We search for the pressure that brings the maximum zone-centre phonon frequency without LO shift of RuSe2 (Pa-3) to 301.77 cm⁻¹. The tolerance is 0.90 cm⁻¹. All runs use PBEsol in Quantum ESPRESSO. The runs are limited to 0, 1.5, 3, 4.5 and 6 GPa.

A run at 0 GPa comes first. It gives 283.46 cm⁻¹. The first run sat at the edge of the available settings. Its value came out too low. All remaining candidates lie on one side, and 1.5 GPa is next. It yields 288.22 cm⁻¹.

The last two runs, joined by a straight line, hit the target near 5.8 GPa. The closest available setting is 6 GPa, which gives 301.51 cm⁻¹. This result meets the target. The search stops after three runs.